## Target band gap among crystals that contain sulfur

Sought is a crystal among 9 crystals that contain sulfur whose band gap is 4.69 eV (within 0.08 eV). Candidates are calculated one after the other with PBE0, using VASP 6.6.1. The crystal structures had been relaxed with PBE before these calculations.

The table below gives the known mean atomic mass of every candidate.

| candidate | mean atomic mass (u) |
|---|---|
| LiGaSeS (P3m1) | 46.9 |
| K6BiSbS8 (Cm) | 51.4 |
| Ba3ZnP2S (P4/mmm) | 81.6 |
| YCuS2 (I-42d) | 54.1 |
| SrLiB3S6 (Cc) | 29.0 |
| HfTiS4 (I-4m2) | 59.1 |
| Ag2GeS3 (Cmc2_1) | 64.1 |
| Pb2TeS (P-4m2) | 143.5 |
| Zn3Hg2Te2Se2S (Cm) | 104.3 |

Previous calculations on crystals that contain sulfur mostly show a smaller band gap for those with a higher mean atomic mass. The search was guided accordingly. The search is started with Pb2TeS. Its band gap is found to be 1.28 eV. Since the value is too low, a lower mean atomic mass is looked for. LiGaSeS (46.9 u) is chosen and gives 2.38 eV. With the result below the target, SrLiB3S6 is calculated next, as its mean atomic mass of 29.0 u is lower. This yields 4.70 eV. The target of 4.69 eV is met by SrLiB3S6, with 4.70 eV. Three runs were needed.